A value of the biaxial strain in the (0001) plane is sought for which SnS2 (CdI2 type) has a volume per atom of 22.06 Å³, within 0.04 Å³. The volume per atom is calculated with PBE+D3(BJ) using Quantum ESPRESSO 7.5. Runs are limited to the following settings: -1.6, -0.8, 0, +0.8 and +1.6 %.

A first calculation is made at 0 %, with the result 22.50 Å³. Because stretching a crystal usually gives it more volume, a value that is too high indicates on which side the search should continue. Accordingly, −0.8 % is tried next, and 22.25 Å³ is obtained. A straight line through the last two runs reaches the target at about −1.41 %. The nearest available setting, −1.6 %, gives 22.07 Å³. With 22.07 Å³ at −1.6 %, the result lies within the tolerance, and the search ends after three runs.